Task: find the pressure at which the lattice parameter a of Ti3CrCN3 (Cm) reaches 9.8535 Å, within 0.0040 Å. Calculations with r2SCAN in the unnamed code. Runs are available only at 0, 1.5, 3, 4.5 and 6 GPa.

The first calculation, at 0 GPa, gives 9.9106 Å. 3 GPa was chosen next because pressure usually shortens the lattice parameters and the value so far is too high. It gives 9.8733 Å. A line through the last two results gives about 4.6 GPa. Nearest setting is 4.5 GPa, result 9.8549 Å. This is within the tolerance around the target of 9.8535 Å, so the search ends here after three runs.

The runs so far are listed below in chronological order.

| pressure (GPa) | a (Å) |
|---|---|
| 0 | 9.9106 |
| 3 | 9.8733 |
| 4.5 | 9.8549 |